Among 14 crystals that contain hydrogen, one is sought whose Debye temperature lies within 10.0 K of 181.8 K. The Debye temperature is obtained candidate by candidate from PET-MAD-S 1.6 calculations in UPET 0.3.1.

Each candidate's mean atomic mass, known beforehand, is given in the table below.

```
candidate,structure,mean atomic mass (u)
Cs2LiGaH6,P-3m1,35
Rb4HCl3,P4/mmm,56
YGaAg2H8,I-4,32
BaScGeH,P-6m2,64
LaH2,fluorite,47
LiAgH3,R3c,24
Sr4H7F,P-43m,31
InH2F,P4/mmm,34
H4NF,P6_3mc,6
HfTiV4H8,I-4,31
BaSbH,R3m,87
GaH2F,P4/mmm,23
BaSrH4,P4/mmm,38
Na3SiH7,P4/mbm,9
```

For crystals that contain hydrogen, earlier calculations indicate that the Debye temperature is mostly lower where the mean atomic mass is higher. The selection of candidates follows this trend.

The first candidate is BaScGeH, with a Debye temperature of 302.1 K.

The result exceeds the target. The next candidate is therefore BaSbH, whose mean atomic mass is higher at 87 u, and it yields 191.6 K.

This crystal meets the target within the tolerance and is the one sought, found after two runs.